We search 12 films that contain oxygen for an ionisation energy of 5.7 eV, within 0.1 eV, calculating one candidate at a time with PBE in Quantum ESPRESSO 7.5.

Earlier calculations give the mean nearest-neighbour distance of each candidate:

| candidate | crystal structure | film | mean nearest-neighbour distance (Å) |
|---|---|---|---|
| NaAgO(110) | half-Heusler | 8.1 Å | 2.2223 |
| NbVO5(010) | Cm | 3.7 Å | 1.7436 |
| Si5S8O2(110) | – | 10 Å, O at the surface | 1.9812 |
| Cs6IClO2(11-20) | P-6m2 | 12.2 Å | 3.0008 |
| MgO(110) | rock salt | 9.0 Å | 2.0477 |
| ZrHfO4(100) | I-4m2 | 8.0 Å | 2.0047 |
| ZrO2(010) | P2_1/c | 7.9 Å | 2.0277 |
| BaCaZr2O6(100) | Imm2 | 8.9 Å | 2.1180 |
| YClO(100) | P4/nmm | 5.9 Å | 2.3491 |
| ScZnInO4(11-20) | R3m | 5.2 Å | 1.9789 |
| TiSiO4(100) | Pmn2_1 | 7.1 Å | 1.7397 |
| Sr2HfO4(010) | Pbam | 15.5 Å | 2.2004 |

The choice follows a trend seen in earlier results for films that contain oxygen. Those with a larger mean nearest-neighbour distance mostly have a lower ionisation energy. First we calculate NaAgO(110), which gives an ionisation energy of 3.5 eV. We need a higher value, so we choose NbVO5(010), with a smaller mean nearest-neighbour distance of 1.7436 Å. Its result is 6.9 eV. A straight line through the last two results puts the target at a mean nearest-neighbour distance of about 1.9126 Å. Of the candidates left, ScZnInO4(11-20) comes nearest (1.9789 Å), and it gives 5.4 eV. After three runs, we stop the search. The rule and the results point to a mean nearest-neighbour distance between 1.7436 Å and 1.9789 Å, and no candidate we have not yet tried lies in that window. ScZnInO4(11-20) comes closest, with 5.4 eV.